## Screening crystals of three elements for a target elastic constant C13

Goal: find one of 14 crystals of three elements with an elastic constant C13 of 12 GPa, within 2 GPa. Candidates are calculated one by one with PBE+D3 in SIESTA 5.4.2. Earlier calculations provide the mean nearest-neighbour distance for all candidates, as listed here.

```
candidate,structure,mean nearest-neighbour distance (Å)
Ga3SbP2,I-4m2,2.4541
MgZnSe2,R3m,2.5018
MgHgI4,P-4m2,2.8192
CsRbF2,P4/mmm,2.9377
Ca3Se2S,P-6m2,2.9089
Zn3CdO4,P3m1,2.0068
Zn2TeSe,P3m1,2.5304
Bi2SeO2,R-3m,2.4954
Al5As3P2,R3m,2.4174
Ga2CdS4,I-4,2.3523
MgSnN2,R3m,2.0750
LiGaTe2,I-42d,2.6778
MgHgS2,P-4m2,2.4814
Ga2CdTe4,I-4,2.6952
```

In earlier results for crystals of three elements, the mean nearest-neighbour distance and the elastic constant C13 mostly move in opposite directions. A larger mean nearest-neighbour distance points to a lower elastic constant C13. This guides the search.

Candidate 1 is MgZnSe2, with a result of 38 GPa. This is too high. So a crystal with a larger mean nearest-neighbour distance is next: MgHgI4, with 2.8192 Å. It gives 10 GPa. This is the one that was looked for. The search stops after two runs.